Finding the share of Nb replaced by Ta that gives KNbS3 (R3m) the wanted mean nearest-neighbour distance

The question here is at which share of Nb replaced by Ta the mean nearest-neighbour distance of KNbS3 (R3m) reaches 2.5027 Å, within 0.0006 Å. We answer it with MS2 calculations in VASP. Runs can only be done at the following settings: 0, 25, 75 and 100 %.

The first result, at 100 %, is 2.5002 Å.

With the first run at one end of the range and its value too low, the remaining choices all lie on one side. Running 75 % gives 2.5026 Å.

With that, the result is inside the tolerance and no further runs are needed.